Which pressure gives Al3InN4 (Pm-3m) a mean nearest-neighbour distance of 2.1166 Å, within 0.0010 Å? Calculations with PET-OMAD-S in UPET settle this. The workflow accepts only 0, 3, 6 and 9 GPa as settings, so the answer has to come from this list.

The first run, at 0 GPa, gives 2.1251 Å.

The current value is too high. Physics tells us that pressure usually brings the atoms closer together. On that basis we pick 3 GPa next and get 2.1165 Å.

That is close enough to the target of 2.1166 Å, and the search ends.